At which strain along [0001] under uniaxial stress does TiWN (P3m1) reach a volume per atom of 12.312 Å³, within 0.010 Å³? We settle this with PBE calculations done in VASP. Only the settings -3, -1.5, 0, +1.5 and +3 % are available for runs.

At 0 %, the starting point, the result is 12.279 Å³.
Our current value was too low. Physics helps here: stretching a crystal usually gives it more volume. That fixes the side of the next setting, +1.5 %, and the run there gave 12.353 Å³.
We stopped here with no setting inside the tolerance. The results for 0 % and +1.5 %, two neighbouring settings, lie on either side of 12.312 Å³. The closest is 0 % with 12.279 Å³, and a straight line between the two points reaches the target near +0.7 %.